### Selection from crystals of two elements on the basis of cohesive energy

We require a crystal, from 12 crystals of two elements, whose cohesive energy is 2.01 eV/atom (tolerance 0.10 eV/atom). Each candidate is calculated in turn with VASP 6.6.1 at the RPA@HF level. The geometries used here are those obtained from an earlier relaxation with AFQMC. For guidance, the mean atomic mass of each candidate, already known, is tabulated below.

```
candidate,mean atomic mass (u)
MgS (rock salt),28.2
SrO (rock salt),51.8
GeC (zinc blende),42.3
SnC (zinc blende),65.4
Li2O (antifluorite),10.0
SiC (zinc blende),20.0
CaF2 (fluorite),26.0
AlAs (zinc blende),51.0
SrF2 (fluorite),41.9
CdTe (zinc blende),120.0
ZnTe (zinc blende),96.5
BaO (rock salt),76.7
```

In crystals of two elements, earlier calculations show the cohesive energy tending to be lower when the mean atomic mass is higher. Candidates are chosen with this in mind. MgS was calculated first and gives 3.79 eV/atom. The value exceeds the target. We therefore moved to BaO, whose mean atomic mass is higher at 76.7 u, and obtained 4.72 eV/atom. The result for BaO moved away from the target, contrary to the rule of thumb, so the mean atomic mass is not the only factor at work. Since the value is too high, the search moves to a higher mean atomic mass and takes CdTe (120.0 u), which yields 2.04 eV/atom. This crystal meets the requirement, and no further candidates need checking.